We determine the biaxial strain in the (001) plane for which the band gap of Si2N2O (Cmc2_1) equals 7.025 eV within 0.020 eV, and we do so by running mBJ calculations in VASP 6.6.1. The calculations use crystal structures that we relax beforehand with PBEsol. We can only run the calculations at -3, -2, -1 and 0 %.

The search starts at 0 %, where the result is 6.778 eV. I start at one end of the range, and the result falls short. This leaves settings on one side only. With -1 %, the value becomes 6.910 eV.

From a linear estimate based on the last two runs, we expect the target near -1.9 %. We run at -2 %, the closest available setting, and obtain 7.024 eV. This meets the target of 7.025 eV within the tolerance, and the search finishes after three runs.